Task: find the biaxial strain in the (100) plane that brings the Fermi velocity of CoPd (C2/m) to 2.619 ×10⁵ m/s. The result may deviate by 0.004 ×10⁵ m/s. We compute with PBE in the unnamed code. The search is limited to the settings -1, -0.5, 0, +0.5 and +1 %.

The search begins at 0 %. This gives 2.657 ×10⁵ m/s. Too high. A single run cannot show the direction. The next run is at +0.5 %. It yields 2.635 ×10⁵ m/s. Draw a straight line through the last two points. It meets the target near +0.86 %. At +1 %, the closest setting, we get 2.616 ×10⁵ m/s. The target of 2.619 ×10⁵ m/s is met within the tolerance. The search stops here.